### Finding the strain along [100] under uniaxial stress at which Ga3In3Se4S2 (Cm) reaches a given density

The target is a density of 4.955 g/cm³ for Ga3In3Se4S2 (Cm), with a tolerance of 0.005 g/cm³. The setting to be varied is the strain along [100] under uniaxial stress. All runs use rev-vdW-DF2 in VASP. Runs are possible at -3, -2, -1 and 0 %, and at no other setting.

The search starts at −1 %, which gives 4.920 g/cm³.

The current value is too low. We recall that stretching a crystal usually lowers its density. This points to −2 % as the next setting, and the calculation gives 4.954 g/cm³.

With 4.954 g/cm³ at −2 %, the target is met. The search is finished after two runs.